The question here is which biaxial strain in the (010) plane sets the minimum direct gap of Ta2O5 (Cmmm) to 2.783 eV, within 0.020 eV, and we answer it with PBEsol calculations in VASP. Only the settings -1.2, 0, +1.2 and +2.4 % are open to calculation.

Our first run uses 0 % and returns 2.732 eV. Since the result is too low and one run does not fix the direction, a second run follows at +1.2 %. It gives 2.571 eV.

The last step goes the wrong way, so we turn to -1.2 %, on the other side, and obtain 2.796 eV. The result meets the target within the tolerance, and the search stops after three runs. The runs, interpolated, give about -0.96 % for exactly 2.783 eV.